Dependence of the uniaxial stress of SrCuO2 (P4/mmm) on the strain along [001] under uniaxial stress

The aim is to find the strain along [001] under uniaxial stress at which the uniaxial stress of SrCuO2 (P4/mmm) reaches -0.913 GPa, within 0.200 GPa. Calculations with CHGNet 0.3.0 in the chgnet package are used to answer this. Calculations are available only at the settings -1.5, -0.75, +0.75 and +1.5 %.

The first run, at +1.5 %, gives 1.816 GPa. It is established that more stretching needs more tensile stress. Since the value so far is too high, the search moved to -0.75 %, where the calculation gave -0.877 GPa. That result is within the tolerance, and the search is complete after two runs.